### A target band gap for ZrHfSi2O8 (I-4m2) and the biaxial strain in the (001) plane that yields it

This search concerns ZrHfSi2O8 (I-4m2). We want its band gap to come to 5.390 eV, within 0.010 eV, by choosing the biaxial strain in the (001) plane. Each setting is calculated with LAK in VASP 6.6.1. The structures used here come from an earlier relaxation with PBE. Only a fixed set of settings is available. These are -0.8, 0, +0.8 and +1.6 %.

A first run at +1.6 % gives 5.151 eV.

The first run sits at one end of the available settings. Its value is too low. Settings on one side remain to be tried. Next comes +0.8 %, with a result of 5.236 eV.

A straight line through the last two runs reaches the target at about -0.65 %. The nearest available setting is -0.8 %. It gives 5.391 eV.

The value lies within the tolerance. We stop after three runs.